This search looks for the strain along [001] under uniaxial stress at which the density of ZrTiSi4 (F222) hits 4.51 g/cm³ to within 0.01 g/cm³, using PBEsol as implemented in SIESTA 5.4.2. The setup allows runs at 0, +1, +2 and +3 % and at nothing in between.

Our first setting is +2 %. It gives 4.54 g/cm³. Our last value was too high, and since stretching a crystal usually lowers its density, we know where to look next. The run at +3 % gives 4.51 g/cm³. That is within the tolerance, so the search ends here.